### Looking through crystals of space group Pmm2 for the right net spin moment per atom

Target: a net spin moment per atom of 0.9 μB, within 0.1 μB, among 12 crystals of space group Pmm2. Each candidate is calculated separately with WC in GPAW. All structures come from an earlier relaxation with PBEsol.

From earlier calculations, the density of states near the Fermi level of each candidate is already known:

| candidate | DOS within 0.2 eV of the Fermi level (states/eV per atom) |
|---|---|
| CoNiSi2 | 0.385 |
| TiAlSb2O6 | 0.196 |
| Fe2NiPt | 0.893 |
| MnCoNiPd | 0.892 |
| HfFeCoNi | 0.936 |
| VAgSeO | 0.469 |
| MnFeCoNi | 1.188 |
| CoAg3 | 0.975 |
| MgVPBr | 0.665 |
| Co3Ir | 1.199 |
| VAuSeO | 0.591 |
| CoCuAg2 | 0.942 |

Past results on crystals of space group Pmm2 point one way. A higher density of states near the Fermi level usually comes with a larger net spin moment per atom, and that helps decide what to try.

Starting with CoCuAg2, the calculated net spin moment per atom is 0.4 μB. Too low. Going to a higher density of states near the Fermi level, I picked Co3Ir (1.199 states/eV per atom), which gives 1.1 μB. A straight line through the last two results puts the target at a density of states near the Fermi level of about 1.126 states/eV per atom. Among the remaining candidates, MnFeCoNi comes nearest, at 1.188 states/eV per atom. It gives 0.9 μB. That matches the target of 0.9 μB, and the search is done after three runs.